Question: which strain along [010] under uniaxial stress gives Si2GeN4 (P2_1/m) a band gap of 3.86 eV, within 0.01 eV? It is answered by runs with PBE+D3(BJ) in CP2K. The crystal structures were relaxed beforehand with another method, PBEsol. Runs can be done only at -1, 0, +1 and +2 %.

A first calculation at 0 % yields 3.83 eV. One run cannot tell which way raises the value, so the next is at +1 %. It gives 3.71 eV. Wrong direction: the value moved away from the target, so -1 % is tried on the other side and gives 3.86 eV. The search therefore ends here, after three runs, with a result close enough to 3.86 eV.